Our aim was to identify, among 13 films with (111) faces, a crystal with an electron affinity of 0.96 eV to within 0.20 eV. Each candidate's electron affinity was calculated in turn with HSE06 in VASP 6.6.1. The geometries entering these calculations come from an earlier relaxation with PBEsol. The table below lists the band gap of the candidates, taken from calculations carried out earlier.

```
candidate      crystal structure                               film  band gap (eV)
Ag2O(111)                  Pn-3m                             10.9 Å           1.50
Cs2TiCl6(111)              Fm-3m                              5.9 Å           3.77
Si(111)                  diamond                    6.3 Å, H-capped           2.09
Sr3Cl2F4(111)                  –            10 Å, Cl at the surface           6.92
C(111)                   diamond                   10.3 Å, H-capped           3.38
Si3Br(111)                     –   9 Å, H-capped, Br at the surface           1.57
Si3F(111)                      –    9 Å, H-capped, F at the surface           1.58
Cu2O(111)                  Pn-3m                              9.8 Å           1.93
Si3Cl(111)                     –   9 Å, H-capped, Cl at the surface           1.62
Ge4Br(111)                     –  13 Å, H-capped, Br at the surface           0.91
Ge3Br(111)                     –  10 Å, H-capped, Br at the surface           0.96
CeO2(111)               fluorite                              6.2 Å           3.53
SrF2(111)               fluorite                             13.3 Å           8.25
```

Within films with (111) faces, earlier results show the band gap and the electron affinity moving in opposite directions for the most part, with a larger band gap mostly meaning a smaller electron affinity, and this informed the order of the search.

1. We began with Ag2O(111) and obtained an electron affinity of 4.23 eV.
2. This is too high, so we turned next to a crystal with a larger band gap, namely Sr3Cl2F4(111), whose band gap is 6.92 eV. It gave 2.69 eV.
3. Since the value lay above the target, the next candidate was SrF2(111), which has a larger band gap of 8.25 eV, and its calculation returned 1.05 eV.

With this result the sought crystal had been found, and no further candidates were examined.